Among 10 crystals that contain phosphorus, we seek one whose effective electron mass is 0.309 mₑ, within 0.010 mₑ. Calculations with PBEsol in VASP 6.6.1 check the candidates one at a time.

Earlier calculations give the band gap of each candidate. The table lists them.

```json
[
  {"candidate": "Cd2Si2AsP3 (C2)", "band gap (eV)": 1.17},
  {"candidate": "TaNbP2O10 (P4mm)", "band gap (eV)": 3.07},
  {"candidate": "AlGa3P4 (P-43m)", "band gap (eV)": 1.48},
  {"candidate": "B4SbP3 (P-43m)", "band gap (eV)": 0.80},
  {"candidate": "SrAgPO4 (Cmcm)", "band gap (eV)": 1.88},
  {"candidate": "AlIn4P5 (R3m)", "band gap (eV)": 0.89},
  {"candidate": "AlGa4In2P7 (Imm2)", "band gap (eV)": 1.25},
  {"candidate": "Al8AsP7 (R3)", "band gap (eV)": 0.90},
  {"candidate": "AlGa3As3P (Amm2)", "band gap (eV)": 0.87},
  {"candidate": "Al2Ga3As2P3 (R3m)", "band gap (eV)": 1.13}
]
```

For crystals that contain phosphorus, earlier results point one way. When the band gap is larger, the effective electron mass is mostly larger too. That helps decide which candidate to try.

The search begins with AlIn4P5. The calculation gives 0.077 mₑ. Too low. AlGa4In2P7 has a larger band gap, namely 1.25 eV, so it comes next. It gives 0.283 mₑ. The result is below the target. We turn to a crystal with a larger band gap: AlGa3P4, at 1.48 eV. Its result is 0.316 mₑ. This crystal is the one that was sought, and the search stops.